Among 14 crystals of space group P-43m that contain nitrogen, the search looks for a transverse speed of sound of 2.548 km/s, within 0.100 km/s. Each candidate is calculated in turn with PET-MAD-S 1.6 in UPET. Known mean nearest-neighbour distance of the candidates, from earlier calculations, is listed below.

| candidate | mean nearest-neighbour distance (Å) |
|---|---|
| Mg4HfN4 | 2.092 |
| Al4P3N | 2.129 |
| In4PN3 | 2.236 |
| Ga4AsN3 | 2.055 |
| B4PN3 | 1.673 |
| In4AsN3 | 2.255 |
| In4P3N | 2.353 |
| Mg4TiN4 | 2.074 |
| InB3N4 | 1.710 |
| Al4PN3 | 1.992 |
| YGa3N4 | 2.011 |
| Mg4SnN4 | 2.081 |
| LiZnN | 2.127 |
| GaIn3N4 | 2.044 |

Earlier results for crystals of space group P-43m that contain nitrogen show that those with a larger mean nearest-neighbour distance mostly have a lower transverse speed of sound. This guides the choice here. Calculated first, Mg4HfN4 has a transverse speed of sound of 4.199 km/s. That is too high, so a crystal with a larger mean nearest-neighbour distance is next: In4PN3, at 2.236 Å. It gives 2.633 km/s. The match to 2.548 km/s identifies this crystal as the one sought. Two runs were made in all.